We look for a crystal among 8 crystals of three elements whose electronic permittivity is 3.2, within 0.1. The electronic permittivity is calculated with PBEsol, using VASP 6.6.1, for one candidate after the other. We start from the band gap of each candidate, which earlier calculations have already provided:

| candidate | structure | band gap (eV) |
|---|---|---|
| LiBrF6 | R-3 | 3.7 |
| Sc3GaN4 | P-43m | 1.9 |
| Na3SbS4 | I-43m | 1.8 |
| KTaO3 | cubic perovskite | 2.1 |
| La2MoO6 | P-31m | 1.7 |
| Li3ClO | Pm-3m | 4.7 |
| SnSiO4 | I-4m2 | 2.0 |
| Sr3PCl3 | Pm-3m | 1.5 |

The choice of candidate is guided by earlier results for crystals of three elements, in which a larger band gap mostly came with a lower electronic permittivity.

For Sc3GaN4, the first candidate, the calculated electronic permittivity is 6.7. That is too high. Moving to a larger band gap, we take Li3ClO, whose band gap is 4.7 eV. Its result is 3.2. With a result this close to 3.2, this crystal is the answer, found after two runs.